Which of 16 crystals of four elements has a density of 3.8 g/cm³, within 0.2 g/cm³? We calculate density for one candidate at a time, at the PET-OMat-S level with UPET. For every candidate, mean atomic mass is known in advance:

\begin{tabular}{lr}
\hline
candidate & mean atomic mass (u) \\
\hline
ZrTi3Nb2N6 (P3m1) & 42.06 \\
Al4SbAs2N (Pm) & 49.19 \\
LiAlAuPb (F-43m) & 109.52 \\
ZrTiWN3 (P3m1) & 60.83 \\
CoNiC2O6 (R-3) & 23.76 \\
Mg6Zn2BN (P4/mmm) & 30.14 \\
Al2In2BP5 (Cm) & 44.93 \\
Ti4MoAs4C (P3m1) & 59.91 \\
Mn5NiGeSn (Amm2) & 65.59 \\
Mg2Cd4Se3S3 (P3m1) & 69.28 \\
ErYCdAg (F-43m) & 119.11 \\
Ti5NiPd2Si8 (Pm) & 45.97 \\
AlRuBi2O6 (Fm-3m) & 64.20 \\
ScInPN (P3m1) & 51.19 \\
CaZrGa2Si2 (Imm2) & 54.49 \\
Mg6SbPN2 (P4/mmm) & 32.66 \\
\hline
\end{tabular}

Within crystals of four elements, previous results link a higher mean atomic mass mostly to a higher density. The next candidate is chosen with this in mind.

The calculation for ZrTiWN3 comes first and returns 9.5 g/cm³. Next is Mg6Zn2BN, whose mean atomic mass of 30.14 u is lower. Its result is 2.9 g/cm³. Next comes Mg6SbPN2, whose mean atomic mass of 32.66 u is closest to the linear estimate of 34.33 u. Its result is 3.4 g/cm³. Since the value is too low, Al2In2BP5 is tried next, having a higher mean atomic mass of 44.93 u. It yields 3.6 g/cm³. The result matches the target of 3.8 g/cm³, so this crystal is the one sought.